We are looking for a crystal among 9 films with (11-20) faces whose electron affinity is 4.225 eV to within 0.070 eV. The electron affinity is calculated for one candidate after another, using PBE in VASP. We begin with what earlier calculations tell us: the band gap of every candidate, shown in the table below.

| candidate | crystal structure | film | band gap (eV) |
|---|---|---|---|
| Ge4SnC(11-20) | P3m1 | 3.9 Å | 0.279 |
| K5BrCl4(11-20) | R-3m | 4.6 Å | 4.241 |
| CdPbTe2(11-20) | R-3m | 4.5 Å | 1.069 |
| BaMg2P2(11-20) | P-3m1 | 8.8 Å | 1.490 |
| SiGe(11-20) | P3m1 | 6.0 Å, H-capped | 1.513 |
| InAuTeSe(11-20) | R3m | 9.1 Å | 0.706 |
| Mg2ZnCdS4(11-20) | P3m1 | 8.1 Å | 2.602 |
| In2SbP(11-20) | P3m1 | 6.7 Å | 0.733 |
| MgScGaO4(11-20) | R3m | 8.3 Å | 3.038 |

For films with (11-20) faces, earlier results show that the band gap and the electron affinity mostly move in opposite directions, so that a larger band gap goes with a smaller electron affinity. We used this trend to pick the next candidate.

We start with CdPbTe2(11-20). Its electron affinity is 3.876 eV. That lies below the target, so we move to InAuTeSe(11-20), which has a smaller band gap of 0.706 eV. The calculation gives 4.493 eV. The last two results define a straight line, which meets the target at a band gap of about 0.864 eV. Of the remaining candidates, In2SbP(11-20) with 0.733 eV is nearest to this, and it gives 4.272 eV. That matches the target of 4.225 eV, and so this crystal is the one sought. The search took three runs in total.